### Screening crystals of space group R3c for a target minimum direct gap

Among 11 crystals of space group R3c, the aim is a minimum direct gap of 2.71 eV within 0.10 eV. Candidates are calculated one after another with LDA in SIESTA. From earlier calculations, the volume per atom of every candidate is already known, as listed below.

```
candidate  volume per atom (Å³)
CrBiO3                     11.1
ScCrO3                     10.0
ScAlO3                      9.4
LiBiO3                     11.4
NaNbO3                     11.6
CrSbO3                     11.1
NaBiO3                     13.2
NaTaSe3                    23.2
LiTaO3                     10.2
Na3AsS3                    20.4
AlBiO3                     10.6
```

Since earlier results for crystals of space group R3c show a smaller minimum direct gap mostly where the volume per atom is larger, the candidates are chosen with this in mind.

1. For Na3AsS3, the first candidate, the result is 2.24 eV.
2. Too low. Moving to a smaller volume per atom, the next choice is NaBiO3 (13.2 Å³), which yields 0.54 eV.
3. With NaBiO3, the result moved away from the target, so factors other than the volume per atom play a part. The search goes on. Since the result is too low, the next candidate has a smaller volume per atom. ScAlO3, with 9.4 Å³, gives 4.84 eV.
4. According to a straight line through the last two results, the target corresponds to a volume per atom near 11.3 Å³. LiBiO3, whose volume per atom of 11.4 Å³ is closest among those left, yields 0.74 eV.
5. A straight line through the last two results puts the target at a volume per atom of about 10.4 Å³. Of the candidates left, AlBiO3 comes nearest (10.6 Å³), and it gives 2.67 eV.

This is the crystal that was looked for, and the search ends here.